Among 12 crystals of space group C2/m, the search looks for one with an effective electron mass of 0.544 mₑ (within 0.020 mₑ). Each candidate is calculated separately with r2SCAN in VASP. The calculations use structures that had first been relaxed with PBEsol. Previous calculations provide the band gap of each candidate. They are summarised in the table below.

| candidate | band gap (eV) |
|---|---|
| ScInO3 | 3.6 |
| Li2CdSiO4 | 2.9 |
| Sc6GaInN8 | 1.0 |
| ZnPb4Te3S2 | 0.3 |
| Zn2As2O7 | 2.5 |
| CaH2CS3Cl | 0.6 |
| ScBiN2 | 0.5 |
| Li3Al2GaO6 | 6.0 |
| YAlN2 | 1.3 |
| Ca2As2O7 | 4.1 |
| ScAlO3 | 4.8 |
| Y2Al4GaInN8 | 1.3 |

Among crystals of space group C2/m, earlier results suggest that a larger band gap mostly goes with a larger effective electron mass. The search uses this to choose the next candidate. Sc6GaInN8 is calculated first, with a result of 0.329 mₑ. The last result is too low, so a crystal with a larger band gap is next: Li2CdSiO4, whose band gap is 2.9 eV. It gives 0.459 mₑ. By a linear estimate from the last two results, the target corresponds to a band gap near 4.1 eV. The closest remaining candidate is Ca2As2O7 (4.1 eV), which yields 0.530 mₑ. This crystal meets the target of 0.544 mₑ, which ends the search.